# Determination of the biaxial strain in the (0001) plane at which WSe2 (P6_3/mmc) attains a target strain normal to the plane

The biaxial strain in the (0001) plane at which the strain normal to the plane of WSe2 (P6_3/mmc) reaches 1.129 %, within 0.100 %, was sought by calculations at the PET-OMat-S+D3(BJ) level with UPET 0.3.1. For this search, computations are limited to the settings -2, -1, +1 and +2 %.

A first calculation was made at +2 %, yielding -1.015 %. So far the result is too low. It is known that a crystal that is stretched in a plane usually gets thinner across it. Accordingly, -1 % is chosen as the next setting, and 0.606 % is obtained.

A straight line through the last two runs reaches the target at about -2.0 %. The nearest available setting, -2 %, was used next and gave 1.180 %. The tolerance is met, and the search is concluded with three runs in total.